Solving for pressure: the volume per atom of B2PN (Cmm2)

At which pressure does the volume per atom of B2PN (Cmm2) reach 11.41 Å³, within 0.08 Å³? PBE+D3(BJ) calculations in VASP 6.6.1 answer this. Runs are possible at 0, 1.5, 3, 4.5 and 6 GPa, and at no other setting.

We begin with 3 GPa. The result is 11.58 Å³. The current result is too high. We use the fact that pressure lowers the volume per atom and choose 4.5 GPa as the next setting. This run gives 11.20 Å³. The target 11.41 Å³ lies between the results for 3 GPa and 4.5 GPa, which are neighbouring settings, but neither result falls within the tolerance. The closest is 3 GPa, with 11.58 Å³. A straight line between the two results reaches the target at about 3.7 GPa.